Screening crystals that contain zinc by volume per atom

Using VASP with PBE, we calculate the volume per atom of 13 crystals that contain zinc, one at a time, looking for a value of 41.8 Å³ within 1.0 Å³.

The mean atomic mass needs no calculation, as it is known for all candidates. It is shown in the table below.

| candidate | structure | mean atomic mass (u) |
|---|---|---|
| Mg5ZnO6 | P-3m1 | 24 |
| RbZn | zinc blende | 75 |
| Zn2O3 | Fd-3m | 36 |
| Sr3Zn | Cu3Au type | 82 |
| KZnI3 | P4mm | 97 |
| ZnSiP2 | I-42d | 39 |
| ZnBe5Se6 | P3m1 | 49 |
| ZnAl2O4 | spinel | 26 |
| Zn4O | R-3m | 56 |
| Zn2S | CdI2 type | 54 |
| ZnBe2Se3 | Cm | 53 |
| SrSc3Zn | Pm-3m | 58 |
| Mg3ZnS4 | P1 | 33 |

Among crystals that contain zinc, a higher mean atomic mass has mostly gone with a larger volume per atom in earlier results. This helps us decide which candidate to try.

The search begins with Mg5ZnO6, for which the result is 9.7 Å³. The result is below the target, so we move to a crystal with a higher mean atomic mass. We choose SrSc3Zn (58 u), which gives 29.3 Å³. A linear estimate from the last two results suggests a mean atomic mass of about 80 u. Among those left, Sr3Zn is nearest, with 82 u. Its result is 41.5 Å³. This is the crystal we were looking for, so the search stops here.